Objective: the biaxial strain in the (001) plane at which Cr2CoSe4 (C2/m) has a net spin moment per atom of 0.999 μB, to within 0.002 μB. Method: PBEsol as implemented in VASP 6.6.1. Calculations are available only at the following settings: -1.5, 0, +1.5 and +3 %.

The first run, at 0 %, gives 0.984 μB. The result is below the target. A single run does not indicate the direction, so -1.5 % is tested next, giving 0.816 μB. The step went the wrong way. A run on the opposite side, at +1.5 %, gives 0.998 μB. As this is within tolerance of the target value, no further runs are needed.